# On the share of Nb replaced by Hf required for a given lattice parameter c of Nb3B2 (P4/mbm)

For Nb3B2 (P4/mbm), the share of Nb replaced by Hf is sought at which the lattice parameter c equals 3.310 Å within a tolerance of 0.009 Å. The calculations are done with mBEEF in VASP 6.6.1. A run may be performed at each of the settings 0, 16.7, 50, 83.3 and 100 %, but at no other setting.

A first run is made at 50 %. It gives 3.336 Å. This exceeds the target. To learn which way to go, a second run is made at 83.3 %, which gives 3.425 Å. The result moved away from the target. The next run is therefore made at 0 %, on the other side, and gives 3.275 Å. Drawing a straight line through the last two points puts the target near 19 %. The next run is therefore made at 16.7 %, the nearest available setting, and gives 3.291 Å. Neither 16.7 % nor 50 % gives a result within the tolerance, although the target of 3.310 Å lies between them and they are neighbours among the available settings. The nearer one is 16.7 %, with 3.291 Å. By linear interpolation, the target would be reached at about 31 %.